A value of the pressure is looked for at which the maximum zone-centre phonon frequency without LO shift of WMoTe4 (P-6m2) lies within 0.6 cm⁻¹ of 287.5 cm⁻¹. The calculations are done in CP2K with rev-vdW-DF2. For this question, the settings at which runs can be carried out are 0, 1.5, 3, 4.5 and 6 GPa, and no others.

A value of 290.6 cm⁻¹ is found in the first run, which is made at 6 GPa.

A value that is too high was found at the first setting, which lies at the edge of the available range. All remaining candidates are on one side of it. 4.5 GPa is therefore chosen, and the result is 287.7 cm⁻¹. This is within the tolerance, so the search is complete.